We determine the biaxial strain in the (001) plane at which the density of Ta3WC4 (C2/m) reaches 14.55 g/cm³ to within 0.06 g/cm³, using PBE calculations in CP2K. The search is restricted to the discrete settings -3, -1.5, 0, +1.5 and +3 %.

Starting at −1.5 %, we obtain 15.05 g/cm³. The result to date is too high. It is established that stretching a crystal usually lowers its density, so the search continues with 0 %, for which a value of 14.74 g/cm³ is obtained. A linear estimate based on the last two runs places the target near +0.9 %. The closest setting available is +1.5 %, which yields 14.44 g/cm³. The search terminates without success. The settings 0 % and +1.5 %, which are neighbours in the available range, bracket 14.55 g/cm³ without either meeting the tolerance. Of these, +1.5 % comes closest, with 14.44 g/cm³, and linear interpolation suggests approximately +0.9 %.